Mo2SbS2 (P2_1/m): adjusting share of Mo replaced by Re to reach a chosen volume per atom

We determine the share of Mo replaced by Re for which the volume per atom of Mo2SbS2 (P2_1/m) equals 19.37 Å³ within 0.04 Å³, and we do so by running PBE calculations in CP2K 2026.2. The calculations are possible at 0, 25, 50, 75 and 100 % and at no other setting.

We begin with a run at 25 %, which gives 19.65 Å³. Because the result is too high and one run gives no direction, we add a run at 0 %, which yields 19.74 Å³.

We reverse the direction and run at 50 %, on the other side, which gives 19.35 Å³. The result falls within the tolerance, so no further run is needed. Interpolation between the runs places the exact value of 19.37 Å³ at about 48.3 %.